**A crystal of the required bulk modulus among crystals that contain carbon**

Out of 12 crystals that contain carbon, the aim was to find one with a bulk modulus of 202.31 GPa, allowing 2.00 GPa. Candidates were calculated one after another with PET-OMAD-S+D3(BJ) in UPET.

The formation energy of each candidate was already known from earlier calculations and is listed below.

| candidate | formation energy (eV/atom) |
|---|---|
| Si5SnC6 (P31m) | −0.107 |
| HfSi7C8 (Pm) | −0.192 |
| TiSi3C4 (P3m1) | −0.184 |
| HfSiC2 (R3m) | 0.000 |
| ZrSi5C6 (P31m) | −0.195 |
| Si7SnC8 (Pm) | −0.120 |
| ZrSi7C8 (Pm) | −0.174 |
| Hf2Si3C5 (P3m1) | −0.100 |
| GeSn5C6 (P31m) | 0.657 |
| TiSiC2 (P6_3mc) | −0.083 |
| SiSnC2 (P3m1) | 0.360 |
| Si7GeC8 (Pm) | −0.224 |

For crystals that contain carbon, earlier results indicated that a higher formation energy mostly went with a lower bulk modulus. We used this to choose among the candidates. A first run was made for Hf2Si3C5, giving 181.67 GPa. The value lay below the target, so the search moved to a lower formation energy. For Si7GeC8, with −0.224 eV/atom, the calculation gave 215.62 GPa. The linear estimate from the last two runs was a formation energy of about −0.175 eV/atom. Among the crystals left, ZrSi7C8, at −0.174 eV/atom, was nearest, and its calculation gave 203.13 GPa. At 203.13 GPa, the result for ZrSi7C8 met the target, and three runs had been needed in all.